Using r2SCAN in VASP, we calculate the mean nearest-neighbour distance of 11 crystals of three elements one at a time until one reaches 1.9259 Å, within 0.0500 Å.

The following list gives the known mean atomic mass for all candidates.

```
candidate  structure  mean atomic mass (u)
Sc3ZrN4        Pm-3m                  35.3
Al6AsN5           Cm                  25.6
LaAlSe3         R-3c                  80.6
Ni2AuSn        F-43m                 108.3
SiSn3O8        P-4m2                  42.7
Zn2PCl          P3m1                  49.3
Na2InSn        F-43m                  69.9
Y2Ge2O7         C2/m                  39.6
CuPbTe2       P4/mmm                 131.5
TiSnO3          I4/m                  42.9
Al3B5N8           Cm                  15.4
```

Within crystals of three elements, those with a higher mean atomic mass have in earlier results mostly shown a larger mean nearest-neighbour distance, so the mean atomic mass serves as a guide when choosing among the candidates.

We start with Y2Ge2O7 and obtain a mean nearest-neighbour distance of 1.8407 Å. The value is too low. A higher mean atomic mass should help, so we take SiSn3O8, whose mean atomic mass is 42.7 u, and obtain 1.7833 Å. With SiSn3O8, the value moved away from the target instead of towards it, which shows that the mean atomic mass is not the only factor. We continue the search. Since the result is below the target, we turn to a crystal with a higher mean atomic mass, namely Zn2PCl (49.3 u). It gives 2.3306 Å. Since the result is above the target, we turn to a crystal with a lower mean atomic mass, namely TiSnO3 (42.9 u). It gives 1.8970 Å. We have therefore found the crystal in question and can stop here.